The target is a volume per atom of 18.977 Å³, with a tolerance of 0.100 Å³, among 11 crystals that contain platinum. Each candidate is calculated separately with PBEsol in VASP.

The following list gives the mean atomic mass of each candidate, known in advance.

| candidate | structure | mean atomic mass (u) |
|---|---|---|
| Zr5Hf5Pt6 | Amm2 | 157.44 |
| VPd2Pt2Ge | Pmmm | 121.10 |
| Pd5PtGe3 | Amm2 | 105.01 |
| PdPt3 | I4/mmm | 172.91 |
| CoPtGe2 | P2_1 | 99.82 |
| Co2PtSi6 | P-3m1 | 53.50 |
| NiPt3Si3Ge | Pm | 100.10 |
| SrCaTiPtO6 | I-4 | 46.66 |
| Co2Pt2GePb | P-6m2 | 131.31 |
| PtSi | Pmmn | 111.58 |
| NiPtAs4 | P2_1/c | 92.24 |

The choice follows a trend seen in earlier results for crystals that contain platinum: those with a higher mean atomic mass mostly have a larger volume per atom as well.

First up is SrCaTiPtO6. Its volume per atom comes out at 11.653 Å³.

The last result lies below the target. Going to a higher mean atomic mass, the choice is Zr5Hf5Pt6 with 157.44 u, giving 19.035 Å³.

That result is within the tolerance of the target, so this is the crystal the search was after.